At which strain along [1-100] under uniaxial stress does the mean nearest-neighbour distance of CdSnP2 (R3m) reach 2.4945 Å, within 0.0004 Å? Calculations with PBEsol in VASP 6.6.1 answer this. The possible settings are -2.4, -1.6, -0.8 and 0 %. Values between them were not calculated.

The first run, at 0 %, gives 2.5004 Å. The result so far was too high. Since stretching a crystal usually moves its atoms apart, the next run used -0.8 %. It gave 2.4973 Å.

By a linear estimate, the target lies at about -1.52 %. The run is made at -1.6 %, the nearest possible setting. It yields 2.4947 Å. This is close enough to the target. The search took three runs in all.